Among 11 crystals of space group Cmm2, we look for one with a minimum direct gap of 1.531 eV within 0.070 eV. PBEsol calculations in VASP handle one candidate after the other. The following table lists the formation energy for each candidate, taken from earlier calculations.

\begin{tabular}{lr}
\hline
candidate & formation energy (eV/atom) \\
\hline
Mg5Cd3S8 & -1.115 \\
MgCd3Se2S2 & -0.763 \\
Hf2SiSnO8 & -2.865 \\
Mg3Zn3Cd2Se8 & -0.834 \\
Ti2SiSnO8 & -2.647 \\
SiGe2PbO8 & -1.714 \\
TaCu3As2I2 & -0.085 \\
HfTi2Pb3O9 & -2.497 \\
HfSiSn2O8 & -2.417 \\
Ba2SrTi3O9 & -3.238 \\
WMoO6 & -2.114 \\
\hline
\end{tabular}

For crystals of space group Cmm2, earlier results link a higher formation energy to a smaller minimum direct gap in most cases, and the choice of the next candidate follows this trend.

HfSiSn2O8 comes first and gives a minimum direct gap of 1.979 eV. Too high, so we choose SiGe2PbO8, whose formation energy is higher at -1.714 eV/atom. Its result is 0.760 eV. From a straight line through the last two points, the target lies at a formation energy near -2.159 eV/atom. The nearest remaining crystal, WMoO6 at -2.114 eV/atom, returns 1.040 eV. The results so far and the search rule suggest that the wanted crystal should have a formation energy between -2.417 eV/atom and -2.114 eV/atom. No untried candidate falls in this range, so the search stops here. Across three runs, the closest value is 1.979 eV, for HfSiSn2O8.